**Candidates for a given minimum direct gap from crystals that contain gallium**

We look for a crystal among 11 crystals that contain gallium whose minimum direct gap is 1.61 eV, to within 0.20 eV. Each candidate is calculated in turn, using r2SCAN in GPAW 26.7.0. The atomic positions and cell shapes were taken from a prior LDA relaxation. Each candidate's mean atomic mass is already known. The table below shows these values.

| candidate | structure | mean atomic mass (u) |
|---|---|---|
| GaAlN2 | R3m | 31 |
| AlGaO3 | R3c | 29 |
| NaGaF4 | R-3m | 28 |
| Ga5InAs3P3 | P3m1 | 65 |
| Ga4Sb2PN | I-4 | 71 |
| Ga5InN6 | P-3m1 | 46 |
| ScGaIn2O6 | R3 | 44 |
| AlGaIn2O6 | R3 | 42 |
| AlGaIn4N6 | P3m1 | 53 |
| Al2GaInO6 | R3 | 33 |
| GaInSb2 | P-4m2 | 107 |

Earlier results for crystals that contain gallium show that those with a higher mean atomic mass mostly have a smaller minimum direct gap. This trend guides the choice of candidates.

The search begins with AlGaIn4N6, which gives a minimum direct gap of 0.70 eV. The result falls short of the target. So we choose ScGaIn2O6, whose mean atomic mass is lower at 44 u. Its result is 3.41 eV. The target is estimated at a mean atomic mass of about 50 u by a straight line through the last two points, and Ga5InN6, with 46 u, is the closest remaining choice. It gives 1.38 eV. The search does not find the wanted crystal. Its mean atomic mass is expected between 44 u and 46 u, according to the results and the guiding rule. No untried candidate has a mean atomic mass in that interval. The best result so far belongs to Ga5InN6, with 1.38 eV. This conclusion rests on three runs in total.